## InNi3 (P6_3/mmc): locating a target work function as a function of thickness of a film with (0001) faces

The thickness of a film with (0001) faces at which the work function of InNi3 (P6_3/mmc) reaches 4.658 eV, within 0.006 eV, is determined from r2SCAN calculations performed with the unnamed plane-wave code. The accessible settings were limited to 4.2, 6.2, 8.3 and 10.4 Å, and no intermediate values were considered.

The search is started at 8.3 Å, where 4.708 eV is obtained.
Being too high, this value is followed by a second run at 4.2 Å, which is needed to determine the direction of change and gives 4.592 eV.
The target is bracketed by the runs at 4.2 Å and 8.3 Å. An intermediate setting, 6.2 Å, gives 4.660 eV.
The tolerance is therefore satisfied, and the search was completed after three runs.

The calculations described above are collected below, ordered as they were performed.

| thickness (Å) | work function (eV) |
|---|---|
| 8.3 | 4.708 |
| 4.2 | 4.592 |
| 6.2 | 4.660 |